The task was to set the biaxial strain in its plane so that GeS (single layer) had an effective hole mass of 0.28 mₑ, within 0.01 mₑ. Calculations with PBE in FLEUR answered it. A prior relaxation with PBEsol supplied the crystal structures. Runs were possible only at -1.2, 0, +1.2 and +2.4 %.

The first run was at 0 %. It gave 0.19 mₑ. The result fell short. We needed a second point, so we ran at -1.2 %. The value was 0.16 mₑ. The direction was wrong. We tried +2.4 % instead, on the opposite side. The value was 0.28 mₑ. That met the tolerance. The search was over after three runs.